Setting the minimum direct gap of ScZnAlC2 (P-4m2) by varying the pressure

At which pressure does the minimum direct gap of ScZnAlC2 (P-4m2) come to 1.417 eV, within 0.006 eV? This is determined with HSE06 in VASP. All calculations were performed on structures relaxed with PBEsol. Calculations are available for 0, 4, 8 and 12 GPa only.

The first calculation, at 0 GPa, results in 1.464 eV.

The first run was made at the extreme setting and gave a value that is too high, so only settings on one side remain. The next run, at 8 GPa, gives 1.377 eV.

From the last two runs, a straight line suggests about 4.3 GPa. The closest setting available is 4 GPa, which yields 1.418 eV.

This result lies within the tolerance, so no further runs are made.